## Sr2MgWO6 (I4/m): finding the pressure that gives a wanted maximum zone-centre phonon frequency without LO shift

The question is which pressure gives Sr2MgWO6 (I4/m) a maximum zone-centre phonon frequency without LO shift of 921 cm⁻¹, within 5 cm⁻¹. It was answered by calculations with PBE in Quantum ESPRESSO. Bear in mind that we can only look at 0, 5, 10 and 20 GPa, since those are the settings for which runs can be done here.

The first run, at 0 GPa, gives 815 cm⁻¹.

The first run sat at one end of the available settings and its value came out too low. That leaves only the settings on one side, so the next run uses 5 GPa, which gives 844 cm⁻¹.

From the last two runs, a linear estimate places the target at about 18.3 GPa. At 20 GPa, the closest available setting, the result is 918 cm⁻¹.

This is within the tolerance of the target, so the search stops here after three runs.